At what biaxial strain in the (010) plane does the volume per atom of Fe2NiPt (Cmmm) reach 11.59 Å³, to within 0.01 Å³? We answer this with EAM calculations in LAMMPS. Since calculations could be done at -3, -1.5, 0 and +1.5 % only, the question must be answered among these values.

The first run, at 0 %, gives 11.81 Å³.

The value so far is too high. Since stretching a crystal usually gives it more volume, the next setting to try is -3 %, which gives 11.59 Å³.

Since this is within the tolerance of the target value, the search is complete after two runs.